**Screening crystals of space group R3m that contain carbon for a given elastic constant C11**

The search looks among 11 crystals of space group R3m that contain carbon for one with an elastic constant C11 of 149.37 GPa, within 10.00 GPa. Each candidate is calculated in turn with PET-OMat-S in UPET. The following table shows the formation energy for each candidate, taken from earlier calculations.

\begin{tabular}{lr}
\hline
candidate & formation energy (eV/atom) \\
\hline
TiMoCN & -0.757 \\
SiGePbC & 0.572 \\
Cu4Se3C4SN4 & 0.176 \\
HfWSiC & -0.303 \\
GeSn2C & 0.636 \\
Si3Ge3SnC & 0.273 \\
TaWMoC2 & -0.159 \\
NbGaCS & -0.191 \\
ZrMoSiC & -0.385 \\
Ta3VWC5 & -0.422 \\
Si3Ge2Sn2C3 & 0.435 \\
\hline
\end{tabular}

Earlier results for crystals of space group R3m that contain carbon show that those with a higher formation energy mostly have a lower elastic constant C11. This trend guided the choice of candidates.

First, ZrMoSiC is tried. It gives an elastic constant C11 of 225.42 GPa. The result is too high. The next crystal, TaWMoC2, has a higher formation energy of -0.159 eV/atom. It yields 452.93 GPa. TaWMoC2 does not follow the rule of thumb. Its result lies further from the target. Other factors besides the formation energy play a part. The search continues. Since the value is too high, SiGePbC is tried next, having a higher formation energy of 0.572 eV/atom. It yields 140.72 GPa. This crystal is therefore the one sought.